The runs below search for the biaxial strain in the (100) plane that gives Sr2NbRuO6 (P4/mmm) a density of 5.76 g/cm³, allowing 0.01 g/cm³ either way. They were done with PET-OMat-S in UPET 0.3.1. Within this data set, results can only be looked up at 0, +0.8, +1.6 and +2.4 %.

Starting at +0.8 %, the calculation gives 5.82 g/cm³. At this point the value is too high. The search continues on the side given by the fact that stretching a crystal usually lowers its density, which leads to +1.6 % and a result of 5.76 g/cm³. Since this falls within the tolerance, the search is complete.